The question is this. At what biaxial strain in the (001) plane does the volume per atom of NbGa2Ni9 (P4/mmm) reach 11.403 Å³, within 0.020 Å³? We answer it with PBEsol calculations in GPAW 26.7.0. Runs are only possible at -2, -1, 0, +1 and +2 %.

To begin, we take 0 %. This yields 11.316 Å³.

The current value is too low. It is known that stretching a crystal usually gives it more volume. This points towards +1 %, which gives 11.399 Å³. That is close enough to 11.403 Å³. The search stops after two runs.